## Searching crystals of space group P-3m1 for a given density

We have 12 crystals of space group P-3m1, and we want the one whose density comes to 8.646 g/cm³, give or take 0.200 g/cm³. Each candidate gets its own PBEsol calculation in VASP 6.6.1.

For every candidate we already know the mean atomic mass, listed below.

| candidate | mean atomic mass (u) |
|---|---|
| Ta2N3 | 80.78 |
| HfNb2C3 | 66.72 |
| Hf3Ti3Al2C4 | 65.09 |
| Hf2TiCN2 | 74.15 |
| TiNb2C3 | 44.95 |
| Co3Ni2 | 58.84 |
| TiAg2HgO4 | 66.02 |
| ZrNbC2 | 52.04 |
| Cu3Bi2 | 121.72 |
| Co2Ir | 103.36 |
| ZrNb2C3 | 52.18 |
| CoPt2Si6 | 68.62 |

For crystals of space group P-3m1, earlier results suggest that a higher mean atomic mass mostly goes with a higher density. That tells us which candidate to try.

First up is Ta2N3, with a density of 13.078 g/cm³.

The result exceeds the target. The next choice, TiNb2C3, has a lower mean atomic mass of 44.95 u and gives 7.007 g/cm³.

A straight line through the last two results puts the target at a mean atomic mass of about 54.62 u. Of the crystals left, ZrNb2C3 comes closest with 52.18 u, and it gives 7.518 g/cm³.

The linear estimate from the last two results is a mean atomic mass of about 68.14 u. We take CoPt2Si6 (68.62 u), the closest one left, and get 7.746 g/cm³.

As the result falls short of the target, Hf2TiCN2, with a higher mean atomic mass of 74.15 u, is calculated next and gives 11.205 g/cm³.

Let's take stock after five runs. Going by the results so far and the rule we used to steer the search, the crystal we want should have a mean atomic mass between 68.62 u and 74.15 u. None of the candidates we haven't tried yet falls in that window, so the search ends here without a match. The closest we got was CoPt2Si6, at 7.746 g/cm³.